Among 8 crystals of space group R-3m, I searched for one with a transverse speed of sound of 2.9 km/s, to within 0.1 km/s, calculating candidates one by one with PET-OMAD-S in UPET. For reference, here is the mean nearest-neighbour distance of every candidate from earlier calculations.

\begin{tabular}{lr}
\hline
candidate & mean nearest-neighbour distance (Å) \\
\hline
Sr2IN & 2.83 \\
YOF & 2.30 \\
NbMo3 & 2.74 \\
AgInTe2 & 2.95 \\
ZrHf & 3.14 \\
SrNiF6 & 1.89 \\
Hf2AsC & 2.42 \\
ZrHf2TaN4 & 2.22 \\
\hline
\end{tabular}

Earlier results for crystals of space group R-3m show that those with a larger mean nearest-neighbour distance mostly have a lower transverse speed of sound. I use this to guide the choice.

1. The first run, on YOF, gives 3.4 km/s.
2. To bring the value down I go to a larger mean nearest-neighbour distance: NbMo3 at 2.74 Å gives 2.8 km/s.

The result is close enough to 2.9 km/s, which makes this the crystal I was after.